Target: an effective electron mass of 0.14 mₑ, within 0.01 mₑ, among 11 crystals of three elements. Candidates are computed in turn with PBEsol in the unnamed plane-wave code. Each candidate's minimum direct gap, taken from earlier calculations:

| candidate | minimum direct gap (eV) |
|---|---|
| CaZrO3 (cubic perovskite) | 3.575 |
| MgSiO3 (Imm2) | 4.567 |
| SiGe5N8 (I-4) | 2.261 |
| Mg3Zn2O5 (I4/mmm) | 3.148 |
| Ga4In3P7 (R3m) | 0.757 |
| Ga2BP3 (Imm2) | 1.027 |
| Sr3Ta2O8 (R-3m) | 4.156 |
| GaAlSb2 (Pmn2_1) | 0.435 |
| LuTaO4 (Pnc2) | 3.701 |
| K3I2Cl (P-3m1) | 3.783 |
| NaAlO2 (R-3m) | 4.928 |

Since a larger minimum direct gap has mostly meant a larger effective electron mass for crystals of three elements in earlier results, the next candidate is picked by its minimum direct gap.

1. The first candidate, Mg3Zn2O5, gives 0.27 mₑ.
2. The result is too high. Next comes SiGe5N8, whose minimum direct gap is smaller (2.261 eV). It gives 0.25 mₑ.
3. This is too high. The next candidate should have a smaller minimum direct gap. Ga2BP3, at 1.027 eV, gives 0.33 mₑ.
4. Against the rule of thumb, Ga2BP3 lands further from the target. The minimum direct gap alone does not decide the result, and the search continues. To come down, the next choice is GaAlSb2, whose minimum direct gap of 0.435 eV is smaller. It gives 0.14 mₑ.

This is the crystal that was wanted, and the search ends.